Search for a specified band gap in crystals that contain nitrogen

The aim is to find, among 11 crystals that contain nitrogen, one whose band gap equals 5.663 eV within 0.100 eV. Candidates are calculated one at a time with SCAN, using GPAW 26.7.0. Structural relaxation had been carried out with r2SCAN before the present calculations.

The candidates and their known mean atomic mass are as follows.

```
candidate          mean atomic mass (u)
MgGeN2 (R-3m)                     31.24
Si2N2O (Cmc2_1)                   20.04
ZrHfAlN3 (P3m1)                   56.45
AlGaInN3 (Cm)                     42.26
Al3Ga2P4N (Imm2)                  35.83
ZnInNO (Pmc2_1)                   52.55
Zr3Hf2TaN6 (P3m1)                 74.64
ScGaN2 (P3m1)                     35.67
TaN (rock salt)                   97.48
TiAlN2 (P4/mmm)                   25.72
Sc5AlN6 (P4/mmm)                  27.98
```

For crystals that contain nitrogen, earlier results indicate that the band gap is mostly smaller where the mean atomic mass is higher. This trend guides the search. For Al3Ga2P4N, the first candidate, the band gap comes out as 1.106 eV. To raise the result, we select Si2N2O, with a lower mean atomic mass of 20.04 u. Its value is 5.612 eV. The search is thus complete after two runs, with this crystal as the result.